We look for the biaxial strain in the (010) plane that gives AlGa3O6 (Cm) a band gap of 5.514 eV, within 0.010 eV, using GLLB-SC calculations in GPAW. All geometries had first been relaxed with PBEsol, a different method from the one used here. The available runs cover -2.25, -1.5, -0.75 and 0 % and nothing in between.

The search opens at 0 %, where the result is 5.236 eV. With the first run at an extreme setting already falling short, the search can move in one direction only. It continues with −0.75 % and obtains 5.341 eV. Treating the change between the last two runs as linear, we expect the target near −1.99 %. The run at −2.25 %, the nearest available, gives 5.514 eV. The value meets the target of 5.514 eV within the tolerance. The search is complete after three runs.